We are looking for a crystal among 10 crystals that contain germanium whose maximum zone-centre phonon frequency without LO shift is 775.59 cm⁻¹, give or take 30.00 cm⁻¹. Each candidate is calculated separately with PET-OMat-S in UPET. The table below lists the mean nearest-neighbour distance of each candidate, taken from earlier calculations.

```
candidate              mean nearest-neighbour distance (Å)
Ge2As2Te3S2 (Cm)                                      2.52
Ti4Pd7Ge6 (Im-3m)                                     2.62
InNi4Ge3 (Im-3m)                                      2.62
ZrCo6PtGe5 (P-6m2)                                    2.47
Si2GeC (P-4m2)                                        2.08
MnCuGe2O6 (R3)                                        1.93
Hf4W2SiGeO16 (P-4m2)                                  1.88
ScInGeSe4 (I-4m2)                                     2.73
Hf4TiSi2GeO16 (P-4m2)                                 1.78
Ga2Ge2Te5 (Cm)                                        2.73
```

Earlier results for crystals that contain germanium show that those with a larger mean nearest-neighbour distance mostly have a lower maximum zone-centre phonon frequency without LO shift. We use this to guide the choice.

Our first candidate, Hf4W2SiGeO16, gives a maximum zone-centre phonon frequency without LO shift of 942.09 cm⁻¹.

That is too high, so we move to a crystal with a larger mean nearest-neighbour distance: Si2GeC, at 2.08 Å. It gives 598.22 cm⁻¹.

Drawing a straight line through the last two points, we expect the target near a mean nearest-neighbour distance of 1.98 Å. We pick MnCuGe2O6 (1.93 Å), the nearest remaining, and get 636.69 cm⁻¹.

The search stops here with no hit. Judging from the results and the selection rule, the mean nearest-neighbour distance of the wanted crystal should lie between 1.88 Å and 1.93 Å, and no candidate left on the list has a mean nearest-neighbour distance in that window. For reference, the nearest value came from MnCuGe2O6: 636.69 cm⁻¹.